The target is a maximum gap near the Fermi level of 2.3 eV, within 0.1 eV. The candidates are 15 zirconium-doped crystals. They are calculated one after the other with PBEsol in the unnamed code. For each candidate, the distance to the site's neighbours is known from earlier calculations. The table shows these values.

```
candidate    crystal structure                             defect  mean distance to neighbours (Å)
Ba3V2O8                   R-3m         Zr-doped, cell of 26 atoms                           1.9453
Mg2TaN3                   C2/m         Zr-doped, cell of 36 atoms                           2.1786
Sr3Ti2O7                I4/mmm         Zr-doped, cell of 48 atoms                           2.0405
Hf2CN4                   P-3m1         Zr-doped, cell of 28 atoms                           2.1067
In4CuAg3Te8                P-4         Zr-doped, cell of 32 atoms                           2.7778
TiSiO4                      C2         Zr-doped, cell of 36 atoms                           1.9486
SrHfTiPbO6                Pmm2         Zr-doped, cell of 40 atoms                           2.0778
LaY3O6                    P3m1         Zr-doped, cell of 40 atoms                           2.0982
GaIn3O6                     R3         Zr-doped, cell of 40 atoms                           2.1203
Sn2SeS3                      –  Zr-doped, sheet, cell of 36 atoms                           2.6102
HfNb3O6                    R-3         Zr-doped, cell of 40 atoms                           2.0998
In5AgSe4S4               P-42m         Zr-doped, cell of 28 atoms                           2.4871
ThSnI6                   P-31c         Zr-doped, cell of 32 atoms                           2.8481
YNbO4                     P2/c         Zr-doped, cell of 24 atoms                           2.2219
BaLaAlS4                P2_1/m         Zr-doped, cell of 28 atoms                           2.6533
```

Among zirconium-doped crystals, those with a larger distance to the site's neighbours mostly have a smaller maximum gap near the Fermi level. We use this trend to choose the next candidate.

The search begins with Zr-doped BaLaAlS4. The result is 1.4 eV.

Too low. Next comes Zr-doped In5AgSe4S4, whose distance to the site's neighbours is smaller at 2.4871 Å. Its result is 0.3 eV.

Contrary to the rule of thumb, Zr-doped In5AgSe4S4 moved the result away from the target. The distance to the site's neighbours does not account for everything. More candidates follow. Since the result is too low, the next choice is Zr-doped TiSiO4, with a smaller distance to the site's neighbours of 1.9486 Å. The calculation gives 3.8 eV.

Drawing a straight line through the last two points gives a distance to the site's neighbours near 2.1794 Å. Zr-doped Mg2TaN3, at 2.1786 Å, is the nearest remaining choice. It yields 1.3 eV.

A straight line through the last two results puts the target at a distance to the site's neighbours of about 2.0866 Å. Of the remaining candidates, Zr-doped SrHfTiPbO6 comes nearest, at 2.0778 Å. It gives 2.4 eV.

Its result lies within the tolerance of the target value, 2.3 eV. This crystal is the one sought.